# Finding the biaxial strain in the (001) plane at which Ni2AsPS2 (P2_1) reaches a given volume per atom

A value of the biaxial strain in the (001) plane is looked for at which the volume per atom of Ni2AsPS2 (P2_1) lies within 0.04 Å³ of 14.50 Å³. The calculations are done in VASP 6.6.1 with PBE. Calculations can be run only at the following settings: -2, -1, 0, +1 and +2 %.

The first run is made at 0 %, and a value of 14.89 Å³ is obtained. A value that is too high has been obtained. As stretching a crystal usually gives it more volume, the next run is made at -2 %. This run yields 14.50 Å³. The value of 14.50 Å³ found at -2 % lies within the tolerance, so the search is finished after two runs.